Here the target is an in-plane stress of -6.31 GPa for Zr2HfTiO8 (Pm), within 0.60 GPa, and the quantity we vary is the biaxial strain in the (001) plane. Calculations are done with PET-MAD-S 1.6 in UPET. Keep in mind that calculations are available only at -2.4, -1.2, +1.2 and +2.4 %, so the answer has to be one of these settings.

We start at -1.2 % and obtain -3.07 GPa. So far the result is too high. Recall that more stretching needs more tensile stress. Following that, we try -2.4 % next and obtain -6.53 GPa. This is within the tolerance, so the search stops here.